## Search among crystals with the spinel structure that contain sulfur for a set maximum zone-centre phonon frequency without LO shift

Task: find which of 9 crystals with the spinel structure that contain sulfur has a maximum zone-centre phonon frequency without LO shift of 413 cm⁻¹, within 2 cm⁻¹. The maximum zone-centre phonon frequency without LO shift is calculated for one candidate at a time, with PET-OMat-S in UPET 0.3.1.

The table lists the known mean atomic mass of each candidate.

```
candidate  mean atomic mass (u)
Cr2NiS4                      42
Cr2CdS4                      49
ZnCr2S4                      43
La2MgS4                      61
MgAl2S4                      30
Al2CdS4                      42
Ga2CdS4                      54
CaAl2S4                      32
ZnAl2S4                      35
```

Earlier results on crystals with the spinel structure that contain sulfur are used here. In that group, the maximum zone-centre phonon frequency without LO shift is mostly lower where the mean atomic mass is higher. Start: ZnCr2S4, with a maximum zone-centre phonon frequency without LO shift of 368 cm⁻¹. The value falls short. A crystal with a lower mean atomic mass should help. MgAl2S4, at 30 u, gives 413 cm⁻¹. This is the crystal that was looked for. The search ends after two runs.